# A survey of crystals that contain aluminium for a prescribed minimum direct gap

The search covers 13 crystals that contain aluminium, of which one with a minimum direct gap of 3.1 eV, to within 0.2 eV, is required. Each candidate is calculated individually with LDA in SIESTA 5.4.2. The geometries were not optimised in this step, having previously been relaxed with PBE.

Each candidate is listed below with its mean atomic mass, which does not need to be calculated.

```
candidate,structure,mean atomic mass (u)
Sc2AlN3,Immm,26.5
CdAl2O4,spinel,32.9
AlBiO3,R3c,56.8
Mg4NbAlO8,I-4,24.7
AlGaIn2O6,Cm,42.2
Al5AsP4,I-4,33.4
AlGaIn2N4,Pm,47.8
Al2O3,R-3,20.4
Al2Ga3As5,Imm2,63.8
Al2O3,R-3c,20.4
ScAlO3,Pnma,24.0
YAl3N4,Cm,28.2
Sc2AlIn3N6,Cm,45.4
```

The choice is guided by a trend in earlier results for crystals that contain aluminium: those with a higher mean atomic mass mostly show a smaller minimum direct gap.

The search begins with Al2O3 (R-3), whose minimum direct gap is calculated to be 5.6 eV. Being too high, this value points to a crystal with a higher mean atomic mass. AlGaIn2O6, with 42.2 u, is calculated next and gives 1.2 eV. A linear estimate from the last two results suggests a mean atomic mass of roughly 32.8 u. Among the candidates left, CdAl2O4 (32.9 u) is nearest, and its calculation yields 2.6 eV. A straight line through the last two results places the target at a mean atomic mass of about 29.6 u. Of the remaining candidates, YAl3N4 comes closest, with 28.2 u, and gives 3.0 eV. This crystal is therefore the one sought, and the search ends.